The task was to find which of 14 crystals of 5 elements had a formation energy of -2.36 eV/atom, within 0.10 eV/atom. The formation energy was calculated with PBEsol in the unnamed plane-wave code for one candidate at a time.

The table below gives the volume per atom for each candidate, taken from calculations made earlier.

```
candidate,structure,volume per atom (Å³)
CdCu2SiTe3Se,Cm,25.856
ZrHfSn2Pb4O12,Amm2,13.991
Mg2AlInP2O10,P2_1,13.281
Ba4AlGa3Si4H4,P3m1,19.994
MgZr2In2CdNi4,Amm2,16.531
ZrHfSiGeO8,I-4,10.037
Ni2PdIrSi2Ge2,Pm,13.788
MgZnCd2TeS3,Pm,24.908
HfSiGeSnO8,Cmm2,10.457
ZnCd2Hg3Te3S3,Cm,28.478
Au4SiPbSb2P2,Amm2,22.857
BaSrVSbO6,Pm,16.444
AlGaNi2Cu2Ru2,P4mm,12.081
CuAg2C3S3N3,Cm,19.784
```

Among crystals of 5 elements, earlier results indicated that the formation energy was mostly higher where the volume per atom was larger. The search was guided by this. CdCu2SiTe3Se was taken first, and its formation energy came out at -0.18 eV/atom. That was too high, so a crystal with a smaller volume per atom came next: ZrHfSn2Pb4O12, whose volume per atom was 13.991 Å³. It gave -2.00 eV/atom. Drawing a straight line through the last two results gave a volume per atom of about 11.644 Å³ for the target. We chose AlGaNi2Cu2Ru2, whose volume per atom of 12.081 Å³ was nearest among those left, and obtained -0.13 eV/atom. AlGaNi2Cu2Ru2 did not follow the rule of thumb, and its result ended further from the target. The volume per atom therefore did not fully decide the outcome, and we carried on. Since the value was too high, the next candidate had a smaller volume per atom. This was ZrHfSiGeO8, with a volume per atom of 10.037 Å³, and it gave -2.91 eV/atom. A linear estimate based on the last two results gave a volume per atom of about 10.441 Å³. HfSiGeSnO8, with 10.457 Å³, came nearest of the candidates left and gave -2.33 eV/atom. With this result close enough to -2.36 eV/atom, the search among the crystals was complete.